Target effective electron mass for Mg3P2 (Pn-3m): search over share of P replaced by As

Calculations with PBEsol in VASP are used to determine the share of P replaced by As at which the effective electron mass of Mg3P2 (Pn-3m) equals 0.283 mₑ, within 0.002 mₑ. Calculations are available only at the following settings: 0, 25, 50, 75 and 100 %.

Starting at 75 %, the calculation returns 0.099 mₑ. The value is too low. One run does not indicate the direction, so a second run follows at 100 %, giving 0.083 mₑ. The step went the wrong way, so the search turns to 25 %, on the opposite side. The result is 0.288 mₑ. With the target between the results at 25 % and 75 %, 50 % is chosen next. The result is 0.283 mₑ. This is within the tolerance, and the search was stopped after four runs.